For WC (WC type), we searched for the shear strain between [1-100] and [11-20] at which the maximum zone-centre phonon frequency without LO shift equals 619 cm⁻¹ to within 1 cm⁻¹, using rev-vdW-DF2 as implemented in CP2K 2026.2. Only the settings 0, +1.2, +2.4 and +3.6 % are accessible in these calculations.

The search begins at 0 %, with a result of 613 cm⁻¹.

Because the first run was made at an extreme setting and its value came out too low, the search can move in one direction only. With +2.4 %, the result is 619 cm⁻¹. This is within the tolerance of the target, and the search ends here.